Finding the share of Be replaced by Al at which BeRh (CsCl type) reaches a target bulk modulus

The goal is a bulk modulus of 197.47 GPa for BeRh (CsCl type), within 0.90 GPa, by adjusting the share of Be replaced by Al. The runs below were done with PET-OMAD-S in UPET. The set of settings is fixed at 0, 33.3, 66.7 and 100 %, and runs outside that set are not possible.

At 100 % the result is 190.30 GPa. At an end of the range, the first value was too low. There is nothing further out to try, so the search steps inward to 66.7 %, where the value is 193.30 GPa.

Drawing a straight line through the last two points puts the target near 20 %. I used 33.3 %, the closest available setting, and got 198.02 GPa. That counts as a match for the target, and the search is finished after three runs.